This search goes through 10 crystals that contain lanthanum looking for a density of states near the Fermi level of 0.294 states/eV per atom within 0.030 states/eV per atom. The density of states near the Fermi level of each candidate comes from a separate RPBE calculation in VASP 6.6.1. Structure relaxation was done in an earlier step, using PBEsol. We already have the mean atomic mass of all candidates. Here it is:

| candidate | structure | mean atomic mass (u) |
|---|---|---|
| Ca3La3CdPb | R-3m | 107.07 |
| La2VFeS6 | Fm-3m | 57.70 |
| LaNiCu4 | Cmmm | 75.30 |
| La2AlFeO6 | P4/mmm | 45.66 |
| La2AlRuO6 | P4/mmm | 50.19 |
| LaFeNi4 | P-6m2 | 71.59 |
| La2FeSnS6 | Fm-3m | 64.47 |
| LaAu | CsCl type | 167.94 |
| La2VAlO6 | P4/mmm | 45.17 |
| LiLaZn4Ge4 | P4mm | 69.79 |

Earlier results for crystals that contain lanthanum show that those with a higher mean atomic mass mostly have a higher density of states near the Fermi level. This guides which candidate to try next.

For La2AlFeO6, the first candidate, we get 0.262 states/eV per atom.

Since we fell short, the next choice is La2AlRuO6, with a higher mean atomic mass of 50.19 u. Its result is 0.281 states/eV per atom.

Since the value is within the tolerance, this is the crystal the search was meant to find.